This entry searches 11 crystals of space group R-3m that contain sulfur for one whose effective electron mass is 0.315 mₑ to within 0.010 mₑ. Candidates are calculated one after another with PBE, using FLEUR. Structural relaxation was done separately, with PBEsol, prior to the calculations reported here.

Values of the band gap from earlier calculations are available for all candidates and are shown below.

```
candidate  band gap (eV)
RbYS2                2.3
NaCrS2               1.0
AgBiS2               0.4
CaGeS2               1.6
MgPbS2               0.8
LiSbS2               1.0
CaPbS2               1.7
CdPbS2               0.8
Mg2ZnCdS4            1.3
KLuS2                2.2
Mg2SeS               2.0
```

Within crystals of space group R-3m that contain sulfur, previous results suggest that a larger band gap usually comes with a larger effective electron mass, so the band gap serves as a guide.

The crystal Mg2ZnCdS4 comes first, and its effective electron mass turns out to be 0.284 mₑ.

The value is too low, which points to a larger band gap. The next choice, CaGeS2 at 1.6 eV, yields 0.289 mₑ.

Since the result lies below the target, the next candidate should have a larger band gap. The crystal CaPbS2, with 1.7 eV, gives 0.277 mₑ.

For CaPbS2 the result departed from the target against expectation, showing that the band gap is only part of the picture. The search carries on from here. To bring the result up, a crystal with a larger band gap is needed, and KLuS2, with a band gap of 2.2 eV, gives 0.509 mₑ.

A linear estimate through the previous two points places the target at a band gap near 1.8 eV. Of the untried candidates, Mg2SeS with 2.0 eV lies closest and comes out at 0.314 mₑ.

This result lies within the tolerance, and the crystal is the one sought.